We have 17 crystals that contain iron and want one with a density of states near the Fermi level of 1.30 states/eV per atom, give or take 0.04 states/eV per atom. Each candidate gets its own PBEsol calculation in Quantum ESPRESSO 7.5. We take the structures as relaxed with PBE and do not relax them again. The mean atomic mass of every candidate is already known, as the table below lists.

```json
[
  {"candidate": "Zr2FeCo3", "structure": "R-3m", "mean atomic mass (u)": 69},
  {"candidate": "FeNiPdPt", "structure": "Pmmm", "mean atomic mass (u)": 104},
  {"candidate": "Ba2NbFeO6", "structure": "Pmm2", "mean atomic mass (u)": 52},
  {"candidate": "Ba2FeNiO6", "structure": "P4/mmm", "mean atomic mass (u)": 49},
  {"candidate": "KFe2As2", "structure": "I4/mmm", "mean atomic mass (u)": 60},
  {"candidate": "MnFe2Co", "structure": "C2/m", "mean atomic mass (u)": 56},
  {"candidate": "MnFeNi6", "structure": "P4/mmm", "mean atomic mass (u)": 58},
  {"candidate": "Ca2TaFeO6", "structure": "P4/mmm", "mean atomic mass (u)": 41},
  {"candidate": "FeNiPtRe", "structure": "Pmmm", "mean atomic mass (u)": 124},
  {"candidate": "Fe4Ni", "structure": "I4/mmm", "mean atomic mass (u)": 56},
  {"candidate": "FePd", "structure": "P4/mmm", "mean atomic mass (u)": 81},
  {"candidate": "FeCoPt2", "structure": "Cmmm", "mean atomic mass (u)": 126},
  {"candidate": "FeNi3Pt", "structure": "I4mm", "mean atomic mass (u)": 85},
  {"candidate": "FePt3", "structure": "Cu3Au type", "mean atomic mass (u)": 160},
  {"candidate": "FePd", "structure": "CsCl type", "mean atomic mass (u)": 81},
  {"candidate": "Fe3Pt", "structure": "Cu3Au type", "mean atomic mass (u)": 91},
  {"candidate": "FeNi3", "structure": "Cu3Au type", "mean atomic mass (u)": 58}
]
```

For crystals that contain iron, earlier results link the two properties: where the mean atomic mass is higher, the density of states near the Fermi level is mostly higher too. That pattern steers the search.

First up is MnFeNi6, yielding 0.72 states/eV per atom.

Too low. We turn to FeNiPtRe, whose mean atomic mass is higher at 124 u, and obtain 1.28 states/eV per atom.

With that, the search finds its crystal and ends.